# Finding the biaxial strain in the (001) plane that gives Sr2MgWO6 (I4/m) a chosen static permittivity

We want to find the biaxial strain in the (001) plane at which Sr2MgWO6 (I4/m) has a static permittivity of 20.9, within 0.1. To find it, we use calculations with r2SCAN, carried out in the unnamed code. Calculations are available only at the following settings: -3, -2, -1 and 0 %.

Our starting point is −1 %, which gives 19.6.

The result is too low, but one run says nothing about the direction. A second run at 0 % gives 21.0.

This lies close enough to the target, and we stop here.

Interpolated between the runs, the value would equal 20.9 at about −0.07 %.